We look among 14 films that contain aluminium for one whose work function is 4.52 eV, to within 0.03 eV. Each candidate is calculated separately with PBEsol in GPAW 26.7.0. For every candidate, the mean nearest-neighbour distance is available from earlier calculations. They are listed below.

```
candidate       crystal structure    film  mean nearest-neighbour distance (Å)
Al4CuPt(100)                 I422  12.2 Å                               2.5121
Al2NiRu(110)               P4/mmm   4.2 Å                               2.4705
Al5Mo(10-10)               P6_322  12.7 Å                               2.6867
Sc2ZnAl(110)              Heusler   9.4 Å                               2.8488
AlGaNiRu(110)                P4mm   6.3 Å                               2.4927
TiAl(110)                    Pmmm   7.1 Å                               2.7520
Al2CoNi(001)                 P2_1  13.7 Å                               2.3729
TiAl2Cu(110)               P4/mmm   8.1 Å                               2.5840
AlRu(110)               CsCl type   4.2 Å                               2.5663
AlBP2(100)                   C2/m  17.7 Å                               2.0047
Ti2AlGa(110)                 Pmmm   6.9 Å                               2.7369
Al3CoCu(11-20)               P3m1   8.1 Å                               2.4011
Al4Cu(001)                   I4/m   3.9 Å                               2.5718
Cr2AlB2(100)                 Cmmm   5.8 Å                               1.9997
```

Among films that contain aluminium, a larger mean nearest-neighbour distance has mostly gone with a smaller work function in earlier results, so the search uses that.

First candidate: Al4CuPt(100). Its work function comes out at 4.32 eV. The value falls short. A smaller mean nearest-neighbour distance should help, so Al2CoNi(001), at 2.3729 Å. It gives 4.53 eV. This is the crystal that was sought, with a value matching 4.52 eV.